For TiWO4 (Cmmm), the thickness of a film with (010) faces is sought that gives a mean nearest-neighbour distance of 1.9419 Å to within 0.0010 Å. Each setting is evaluated with r2SCAN in the unnamed code. Because the runs were restricted to 3.4, 6.9, 10.3 and 13.7 Å, intermediate settings are not considered here.

A first calculation is made at 10.3 Å and gives 1.9309 Å. Too low a value after one run leaves the direction open, so 3.4 Å is tried next and gives 1.9205 Å. The previous step was in the wrong direction. A run on the opposite side, at 13.7 Å, yields 1.9419 Å. This lies within the tolerance, and the search ends.

The following table collects every run described in this article, arranged in the sequence in which it was performed.

| thickness (Å) | mean nearest-neighbour distance (Å) |
|---|---|
| 10.3 | 1.9309 |
| 3.4 | 1.9205 |
| 13.7 | 1.9419 |